### Control of uniaxial stress in NaLiAsPN4 (I-4) by strain along [001] under uniaxial stress

Using PBEsol in VASP, runs at several settings of the strain along [001] under uniaxial stress are made until the uniaxial stress of NaLiAsPN4 (I-4) lies within 0.100 GPa of 1.151 GPa. The available settings are limited to -1.5, -0.75, +0.75 and +1.5 %.

We start at +0.75 %, which gives 0.569 GPa. So far the value is too low. The next setting, +1.5 %, is chosen on the side indicated by the fact that more stretching needs more tensile stress, and it gives 1.134 GPa. With this result inside the tolerance, the search is complete after two runs.